### Finding the biaxial strain in the (001) plane that gives GaSn (Imm2) its target density

We want the biaxial strain in the (001) plane at which the density of GaSn (Imm2) comes to 6.422 g/cm³, give or take 0.010 g/cm³, and we are finding it with PBE in the unnamed plane-wave code. Only -1, 0, +1 and +2 % are open to us as settings for the runs.

The first run, at 0 %, gives 6.546 g/cm³.

So far the result is too high. Since stretching a crystal usually lowers its density, we moved to +2 % next, and that gave 6.421 g/cm³. This meets the target of 6.422 g/cm³ within the tolerance, and the search is finished.